At which biaxial strain in the plane normal to [001] does the volume per atom of Nb (bcc) reach 18.20 Å³, within 0.02 Å³? This section answers the question with r2SCAN calculations in the unnamed code. Calculations are available only at 0, +0.5, +1 and +2 %.

The first run, at +0.5 %, gives 18.12 Å³.

So far the value is too low. It is known that stretching a crystal usually gives it more volume. The next run accordingly used +1 % and obtained 18.20 Å³. At +1 %, the value is 18.20 Å³, within the tolerance of the target. This completes the search after two runs.